### Search for a specified formation energy in crystals that contain aluminium

Using SevenNet-0+D3(BJ) in SevenNet, we calculate the formation energy of 11 crystals that contain aluminium one by one until a value of -2.671 eV/atom, within 0.100 eV/atom, is found.

Values of volume per atom for all candidates, known from earlier calculations, are collected in the table below.

| candidate | structure | volume per atom (Å³) |
|---|---|---|
| ScAlO3 | I4/mcm | 9.5 |
| LaAlO3 | R-3c | 10.9 |
| AlGaIn2Sb4 | R3m | 32.0 |
| AlGaO3 | C2/m | 10.0 |
| LuScAl2O6 | P2_1/c | 11.0 |
| Lu2AlGaO6 | Cm | 12.0 |
| Al2InAs2P | Cm | 23.5 |
| Al4C3 | R-3m | 11.4 |
| LuAlSi2O7 | C2/m | 10.8 |
| AlGaSbAs | P3m1 | 25.7 |
| Al2Ga2InP5 | Imm2 | 21.1 |

For crystals that contain aluminium, earlier results indicate that the formation energy is mostly higher where the volume per atom is larger. This trend guides the search.

The calculation begins with AlGaIn2Sb4 and yields -0.052 eV/atom. Being above the target, the result calls for a smaller volume per atom. The next candidate, Al2InAs2P at 23.5 Å³, gives -0.386 eV/atom. To lower the result, we select Lu2AlGaO6, with a smaller volume per atom of 12.0 Å³. Its value is -3.021 eV/atom. The value is too low. We therefore turn to Al2Ga2InP5, whose volume per atom is larger at 21.1 Å³, and obtain -0.426 eV/atom. The search ended without a match. The results so far and the rule that guided the search place the wanted crystal at a volume per atom between 12.0 Å³ and 21.1 Å³, but none of the untried candidates falls in that range. The closest value came from Lu2AlGaO6, at -3.021 eV/atom.